**Selecting from bismuth-doped crystals by substitution energy**

The workflow calculates the substitution energy of 10 bismuth-doped crystals, one at a time. It stops when a result lies within 0.090 eV of 8.015 eV. The calculations use r2SCAN in the unnamed code. Earlier calculations give the distance to the site's neighbours for every candidate. They are listed below.

```
candidate     crystal structure                      defect  mean distance to neighbours (Å)
SiGe6                      R-3m  Bi-doped, cell of 42 atoms                             2.70
ThGeSe                   I4/mmm  Bi-doped, cell of 30 atoms                             3.11
CdGeAs2                   I-42d  Bi-doped, cell of 40 atoms                             2.76
Si4GeSn3                  P-43m  Bi-doped, cell of 32 atoms                             2.75
ZnTe                   wurtzite  Bi-doped, cell of 36 atoms                             3.05
Ge2Sn4Te3Se3                 Pm  Bi-doped, cell of 24 atoms                             3.08
RhSn2                    I4/mcm  Bi-doped, cell of 24 atoms                             3.27
TiNb2N3                    Cmcm  Bi-doped, cell of 24 atoms                             2.40
Sb4Te4SeS                    P1  Bi-doped, cell of 30 atoms                             3.03
CoSn2                    I4/mcm  Bi-doped, cell of 24 atoms                             3.18
```

Among bismuth-doped crystals, a larger distance to the site's neighbours mostly goes with a lower substitution energy. The search uses this to choose the next candidate.

The search begins with Bi-doped Sb4Te4SeS, which gives a substitution energy of 0.421 eV. The value is too low. Bi-doped TiNb2N3 is calculated next, because its distance to the site's neighbours of 2.40 Å is smaller. The result is 8.054 eV. The sought crystal has been found. No further candidates are checked.